## Exercise: a search through crystals that contain copper for a chosen effective hole mass

The task is to find, among 9 crystals that contain copper, a crystal whose effective hole mass is 0.37 mₑ within 0.04 mₑ. We use HSE06 in VASP and calculate one candidate after the other. Before these calculations, all structures were relaxed with r2SCAN. The following table shows the band gap for all candidates, known from earlier calculations.

\begin{tabular}{lrr}
\hline
candidate & structure & band gap (eV) \\
\hline
Al2CuAsSe2 & I-4m2 & 1.8 \\
MgCu2GeTe4 & I-4 & 0.7 \\
CuAu2PS4 & I-4 & 1.4 \\
Al2CuPSe2 & I-4m2 & 2.1 \\
Al4Cu2AsPSe4 & C222 & 1.9 \\
TiZnCuAgS4 & I-4 & 1.7 \\
Li2CuPS4 & I-4 & 3.4 \\
Na2CuPS4 & I-4 & 3.4 \\
CuSiAsS & R3m & 1.1 \\
\hline
\end{tabular}

Earlier results for crystals that contain copper show that those with a larger band gap mostly have a larger effective hole mass. We use this to guide the choice.

For CuAu2PS4, our first candidate, the calculation gives 0.71 mₑ. Too high. Next is MgCu2GeTe4, whose band gap is smaller, at 0.7 eV. Its result is 0.21 mₑ. Drawing a straight line through the last two points, we expect the target at a band gap of about 0.9 eV. We pick CuSiAsS, whose band gap of 1.1 eV is nearest, and get 0.37 mₑ. The result is within the tolerance, and this crystal is the one the search was after.